This search looks for a crystal with a formation energy of −2.660 eV/atom, within 0.050 eV/atom, among 13 crystals that contain aluminium. The formation energy is calculated with LDA in VASP 6.6.1, one candidate at a time.

The table below gives the known volume per atom of each candidate. The values are taken from earlier calculations.

| candidate | structure | volume per atom (Å³) |
|---|---|---|
| Al2Ga3As2P3 | Cm | 20.8 |
| Al2Au2PdSb | P-4m2 | 19.4 |
| NbAlWC | P-6m2 | 13.5 |
| Al2In2As3P | R3m | 24.3 |
| Al4CoNi3Si4 | P2_1/m | 13.5 |
| AlBAsN | R3m | 12.2 |
| ScAl2GaN4 | Pm | 11.3 |
| AlInO3 | R3c | 10.0 |
| AlMoN2 | P3m1 | 10.9 |
| BaSr2Al3Si3H3 | R3 | 18.6 |
| AlNi | R-3m | 11.9 |
| ZnAl2 | CdI2 type | 15.2 |
| Al2PdRu | P4/mmm | 13.3 |

Earlier results cover crystals that contain aluminium. They show that a larger volume per atom mostly comes with a higher formation energy. The workflow uses this to pick candidates. The search begins with NbAlWC, which gives a formation energy of −0.300 eV/atom. This result is too high. The next candidate therefore has a smaller volume per atom. It is AlInO3, with a volume per atom of 10.0 Å³. Its result is −2.669 eV/atom. Its result matches the target of −2.660 eV/atom within the tolerance. This crystal is the one sought.